We look for the biaxial strain in the (010) plane that gives ZrHfO4 (Pc) a mean nearest-neighbour distance of 2.069 Å, within 0.001 Å, using PBEsol calculations in VASP 6.6.1. The available runs cover -1, 0, +1 and +2 % and nothing in between.

The search opens at 0 %, where the result is 2.060 Å. It is known that stretching a crystal usually moves its atoms apart. With the current value too low, the search moves to +1 % and obtains 2.069 Å. With the target reached within the tolerance, no further runs are needed. In total the search took two runs.